### Finding a given formation energy within crystals of space group P2_1/c

The aim is to find, among 10 crystals of space group P2_1/c, one with a formation energy of -0.424 eV/atom, within 0.100 eV/atom. Candidates are calculated one by one with r2SCAN in the unnamed plane-wave code.

The volume per atom of every candidate is known from earlier calculations:

| candidate | volume per atom (Å³) |
|---|---|
| WO2 | 9.9 |
| NbSbO4 | 14.0 |
| NaSb | 29.8 |
| AuO | 14.8 |
| Ca2SiO4 | 13.5 |
| Ca2SnO4 | 15.2 |
| Ca2GeO4 | 14.2 |
| ZnP4 | 18.4 |
| HfNbO4 | 12.2 |
| ScTaPb2O6 | 13.3 |

The choice draws on earlier results for crystals of space group P2_1/c: there, a larger volume per atom usually comes with a higher formation energy. The first run, on HfNbO4, yields -3.182 eV/atom. This is too low, so the next candidate has a larger volume per atom: NaSb, at 29.8 Å³. It gives -0.453 eV/atom. This is the crystal the search was looking for.